## Search over share of Li replaced by Cu for a chosen gap between filled and empty levels of LiNbO3 (R3c)

This search looks for the share of Li replaced by Cu that brings the gap between filled and empty levels of LiNbO3 (R3c) to 3.594 eV, to within 0.006 eV, using evGW0@PBEsol calculations in VASP. A prior relaxation with HSE06 provided the crystal structures for these calculations. Calculations can be performed at 0, 7.14, 12.5 and 25 % only.

The search starts at 0 %, where the result is 5.674 eV.
With the first run at an end of the range and its value too high, only one direction is left to explore. The workflow continues with 7.14 %: 3.596 eV.
This is within the tolerance of the target, and the search ends after two runs.